The longitudinal speed of sound of HfN (rock salt) is to be brought to 6.904 km/s, within 0.100 km/s, by choosing the share of Hf replaced by Zr. Each run is a PBEsol calculation in the unnamed plane-wave code. We may carry out runs at 0, 25, 50, 75 and 100 % and at no intermediate or additional settings.

The first run, at 25 %, gives 6.407 km/s. Since the result falls short of the target and one run gives no direction, we next try 0 % and obtain 6.043 km/s. Linearly, the target would lie at about 59 %. The closest setting available is 50 %. It gives 6.847 km/s. That lies within the tolerance, and the search is complete after three runs.